To see at which strain along [010] under uniaxial stress SnS (Cmcm) attains a refractive index at 589 nm of 5.05, within 0.01, we run a sequence of calculations with r2SCAN+rVV10 (shifted to the HSEsol gap) in VASP. The calculations are limited to a fixed set of settings, namely -1.6, -0.8, 0, +0.8 and +1.6 %, and no values in between are available.

The first run, at 0 %, gives 5.02. The result lies below the target, and one run alone does not tell us the direction. At +1.6 % we get 4.96.

From a linear estimate based on the last two runs, the target should lie near -0.80 %. The run at -0.8 %, as close as the settings allow, gives 5.05. This is within the tolerance, and the search is complete after three runs.